Using PBEsol in GPAW 26.7.0, we will calculate the formation energy of 9 crystals that contain zirconium one by one until we find one at −2.28 eV/atom, allowing a deviation of 0.07 eV/atom.

Since the mean nearest-neighbour distance of each candidate was calculated earlier, we can list it right away:

```
candidate            mean nearest-neighbour distance (Å)
ZrHf2TiO8 (Amm2)                                   2.009
Zr2SeC (P6_3/mmc)                                  2.428
ZrHfGe2O8 (Pm)                                     1.840
ZrVTeS7 (P1)                                       2.301
ZrAlCuAg (P4mm)                                    2.669
ZrTa2C3 (P-3m1)                                    2.240
ZrNbPb2O6 (P4/mmm)                                 2.194
ZrSi2 (Fddd)                                       2.644
Zr3CuPd3Si2 (P-62m)                                2.557
```

Since earlier results for crystals that contain zirconium show that a larger mean nearest-neighbour distance mostly comes with a higher formation energy, the mean nearest-neighbour distance gives us a hint about where to look.

1. First on the list is ZrTa2C3, which gives a formation energy of −0.80 eV/atom.
2. That is too high, so next is a crystal with a smaller mean nearest-neighbour distance: ZrHfGe2O8, at 1.840 Å. It gives −2.53 eV/atom.
3. This is too low, so a crystal with a larger mean nearest-neighbour distance is taken next: ZrHf2TiO8, with 2.009 Å. It gives −3.36 eV/atom.
4. This time the rule of thumb did not hold: ZrHf2TiO8 took us further from the target. Clearly the mean nearest-neighbour distance is not the only factor, so we go on. Because the result is too low, we choose ZrNbPb2O6, whose mean nearest-neighbour distance of 2.194 Å is larger. Its result is −2.26 eV/atom.

This crystal matches the target, which ends the search after four runs.